At which strain along [1-100] under uniaxial stress does the density of Cs3Bi2Br9 (P-3m1) reach 4.538 g/cm³, within 0.005 g/cm³? I answer this with PET-MAD-S 1.6 calculations in UPET 0.3.1. Runs are available at 0, +1.5, +3 and +4.5 % and at no other setting.

My first run, at +1.5 %, gives 4.573 g/cm³.

The current result is too high. I use the fact that stretching a crystal usually lowers its density to choose the side, and run +3 %. The result is 4.540 g/cm³. The result lies within the tolerance, so I am done after two runs.